At which strain along [100] under uniaxial stress does the density of states near the Fermi level of VSiGe (Fdd2) reach 0.610 states/eV per atom, within 0.004 states/eV per atom? This is answered here by calculations with PBEsol in CP2K. Calculations are available only at the following settings: -0.75, 0, +0.75 and +1.5 %.

The first run, at +1.5 %, gives 0.687 states/eV per atom. The search began at one boundary of the settings, where the value proved too high. Moving to the only side left, it tries +0.75 % and finds 0.659 states/eV per atom. Drawing a straight line through the last two points gives about −0.56 % for the target. The nearest setting we can use is −0.75 %. It gives 0.607 states/eV per atom. This is within the tolerance, so the search ends here.

All runs discussed so far are collected in the following table, in the order they were made.

```
strain (%),DOS within 0.2 eV of the Fermi level (states/eV per atom)
1.5,0.687
0.75,0.659
-0.75,0.607
```